Target: a density of 6.50 g/cm³, within 0.20 g/cm³, among 16 crystals of space group P2/m. Each candidate is calculated in turn with LDA in SIESTA.

The mean atomic mass of every candidate is already known and is listed below.

| candidate | mean atomic mass (u) |
|---|---|
| In2NiAg | 99.1 |
| InAu3Sb | 165.5 |
| HfPtSe4 | 114.9 |
| PdPtS4 | 71.6 |
| ZrPtSe2S2 | 84.7 |
| Bi4Te3Se3 | 145.6 |
| MnCr3Se4 | 65.9 |
| In2NiCu | 88.0 |
| ZrTiTe2Se2 | 92.0 |
| ZrPtS4 | 69.1 |
| PtWS4 | 84.5 |
| VCrTe4 | 102.2 |
| ScAl2InN4 | 33.7 |
| NbSnSe2S2 | 72.3 |
| Ir3WO8 | 74.0 |
| SnPbPCl | 98.1 |

For crystals of space group P2/m, earlier results link a higher mean atomic mass to a higher density in most cases. The choice of candidates follows that trend.

ScAl2InN4 was calculated first and gives 5.65 g/cm³. Next, MnCr3Se4, picked for its higher mean atomic mass of 65.9 u because the last value was too low. It returns 6.61 g/cm³. The crystal meets the requirement, so no further candidates are checked. Total: two runs.